For GaSb (zinc blende), we search for the strain along [111] under uniaxial stress that brings the mean nearest-neighbour distance to 2.6994 Å, accepting any result within 0.0004 Å. All runs use PBE in VASP. Runs are available at 0, +1, +2 and +3 % and at no other settings.

A first calculation at 0 % returns 2.6911 Å. The value obtained so far is too low. Since stretching a crystal usually moves its atoms apart, the next run uses +1 %, which gives 2.6937 Å. Fitting a straight line through the last two runs, we expect the target near +3.2 %. The closest setting available is +3 %, and there the result is 2.6991 Å. That is within the tolerance, and the search stops here, after three runs in total.